For ReSeS (P-3m1), we look for the biaxial strain in the (0001) plane that brings the density to 8.604 g/cm³, within 0.010 g/cm³. The runs are done with r2SCAN+D3(BJ) in VASP 6.6.1. Runs can only be done at 0, +1, +2 and +3 %. Nothing in between is available.

The first run, at 0 %, gives 8.792 g/cm³.

The value so far is too high. Since stretching a crystal usually lowers its density, the next run moves to +2 %, which gives 8.608 g/cm³. This lies within the tolerance, and the search ends.